We want to find the pressure at which BAs (zinc blende) has a density of 5.32 g/cm³, to within 0.02 g/cm³. The calculations are done with PBEsol in the unnamed plane-wave code. For this question, only the settings -2, -1, 0, 0.9, 2.1, 4.5, 9, 15, 22.5 and 30 GPa are open to us in the runs.

Run 1 is made at 0 GPa. Result: 5.25 g/cm³. Known from physics: pressure raises the density. With the current value too low, the search moves to 15 GPa and obtains 5.74 g/cm³. Drawing a straight line through the last two results, we expect the target near 2.14 GPa. The closest setting we can use is 2.1 GPa. It gives 5.33 g/cm³. Since this value is within the tolerance, we stop here, after three runs.